### Searching crystals of space group P3m1 that contain germanium for a chosen mean nearest-neighbour distance

A mean nearest-neighbour distance of 2.45 Å, within 0.03 Å, is wanted from one of 11 crystals of space group P3m1 that contain germanium. Calculations with PET-MAD-S 1.6 in UPET test the candidates one after another.

The mean atomic mass of every candidate is known in advance. It is listed below.

```
candidate   mean atomic mass (u)
ZnAg2GeH8                     30
Si3Ge9Sn4                     76
Ga5GeSn2                      82
GePbC2                        76
ZrSi3Ge2C2                    43
Si4GeSn3                      68
HgGeBi2                      173
Ge2Sn9C                      102
GeSnC2                        54
Ti3GeO8                       29
Co2NiSiGe                     55
```

Earlier results on crystals of space group P3m1 that contain germanium show mean atomic mass and mean nearest-neighbour distance rising together in most cases. So a higher mean atomic mass points to a larger mean nearest-neighbour distance.

Starting with Ga5GeSn2, we obtain 2.61 Å. The value is too high. Next comes Si4GeSn3, whose mean atomic mass is lower, at 68 u. It gives 2.51 Å. Assuming a straight line through the last two results, the target lies at a mean atomic mass of about 60 u. We pick Co2NiSiGe, whose mean atomic mass of 55 u is closest, and get 2.33 Å. No crystal was found. Judging by the results and the search rule, the wanted mean atomic mass lies between 55 u and 68 u. Every untried candidate falls outside this window. The nearest value came from Si4GeSn3, with 2.51 Å.